# A screen of crystals of space group R3 for a chosen elastic constant C11

We want to find which of 10 crystals of space group R3 has an elastic constant C11 of 326.3 GPa, within 8.0 GPa. We calculate the elastic constant C11 for one candidate at a time with PET-OMat-S in UPET.

The following table shows the volume per atom of the candidates, which earlier calculations provide.

| candidate | volume per atom (Å³) |
|---|---|
| ScRuBi2O6 | 13.42 |
| AlGa2As3 | 23.71 |
| Ru4SiPb3 | 18.07 |
| Ir4Si3Ge | 13.97 |
| Ti2FeNiO6 | 10.64 |
| Pt4Bi7Sb | 26.20 |
| Co3NiSn4 | 15.91 |
| CrCuGe2O6 | 10.28 |
| Ni3RuSi4 | 11.80 |
| HfFe2PbO6 | 12.47 |

Earlier results for crystals of space group R3 show that those with a larger volume per atom mostly have a lower elastic constant C11. I use this to guide the choice.

The first candidate is ScRuBi2O6, and its elastic constant C11 is 201.1 GPa. To raise the result, we look for a crystal with a smaller volume per atom. CrCuGe2O6, at 10.28 Å³, gives 323.8 GPa. The result falls within the tolerance, so this is the crystal the search is after.